## Density of BAs (zinc blende) as a function of biaxial strain in the (111) plane

The question considered here is at which biaxial strain in the (111) plane the density of BAs (zinc blende) reaches 5.059 g/cm³, to within 0.010 g/cm³. It is answered by calculations with PET-OMat-S in UPET. Calculations can be performed only at the following settings: -1.6, -0.8, 0, +0.8 and +1.6 %.

The first run, at -0.8 %, gives 5.166 g/cm³.

The value obtained so far is too high. Since stretching a crystal usually lowers its density, the next run is made at +0.8 %, which gives 5.023 g/cm³.

The target is bracketed by the runs at -0.8 % and +0.8 %. A run at the intermediate setting 0 % yields 5.092 g/cm³.

No available setting meets the tolerance. The results for 0 % and +0.8 %, which are neighbours, enclose the target of 5.059 g/cm³, and linear interpolation between them places it at about +0.38 %. The nearest result is that of 0 %, namely 5.092 g/cm³.